Sn (hcp): density against pressure

Problem: find the pressure at which the density of Sn (hcp) reaches 7.24 g/cm³ within 0.03 g/cm³. The density is calculated with SevenNet-0 in SevenNet. Calculations are available only at the following settings: 0, 1.5, 3 and 4.5 GPa.

At 0 GPa the calculation yields 7.05 g/cm³. The setting 1.5 GPa is chosen next, since the value so far is too low and pressure raises the density. The calculation at 1.5 GPa gives 7.26 g/cm³. The deviation from 7.24 g/cm³ is within the tolerance. The search is complete after two runs. Exact 7.24 g/cm³: about 1.36 GPa, by interpolation between runs.